# Finding the share of Al replaced by B at which AlN (wurtzite) reaches a given lattice parameter c

At what share of Al replaced by B does the lattice parameter c of AlN (wurtzite) reach 4.4060 Å, to within 0.0400 Å? We answer this with calculations using PET-OMat-S in UPET 0.3.1. In this exercise the calculations can be carried out only at the settings 0, 25, 50, 75 and 100 %, so the answer must be chosen from among these values.

The first run, at 100 %, gives 4.2218 Å. The first run sat at the very edge of the available settings, and its value came out too low. That leaves only one direction in which to move, so the next run uses 50 %. The result is 4.5805 Å. A straight line through the last two runs reaches the target at about 74 %. The nearest available setting is 75 %, and it gives 4.3891 Å. The result is within the tolerance of the target, so we stop here, having made three runs.